Which of 9 crystals with the half-Heusler structure that contain silicon has a density of 10.268 g/cm³, within 0.200 g/cm³? To answer this, LDA calculations are run in GPAW on one candidate after another.

The known values of the mean atomic mass for the candidates are collected in the following table.

```
candidate  mean atomic mass (u)
TiCoSi                    44.96
RuMoSi                    75.03
ZrPtSi                   104.80
ScAuSi                    90.00
TiNiSi                    44.88
NiPdSi                    64.40
IrMoSi                   105.42
HfNiSi                    88.42
CoMoSi                    60.99
```

Earlier results suggest a useful rule for crystals with the half-Heusler structure that contain silicon: where the mean atomic mass is higher, the density is mostly higher as well. The search followed this rule in choosing candidates.

The first calculation is made for ScAuSi and gives 8.011 g/cm³. The value falls short of the target, and the search therefore moves to a higher mean atomic mass. For IrMoSi, with a mean atomic mass of 105.42 u, the result is 10.965 g/cm³. A linear estimate from the two most recent results places the target near a mean atomic mass of 101.78 u. Among the crystals left, ZrPtSi, with 104.80 u, is closest and yields 9.542 g/cm³. Within the three runs that were made, no crystal reached the target. The remaining window for the mean atomic mass, bounded by 104.80 u below and 105.42 u above, follows from the results and from the rule that directed the search, and none of the untried candidates lies inside it. The nearest value obtained was that of IrMoSi, 10.965 g/cm³.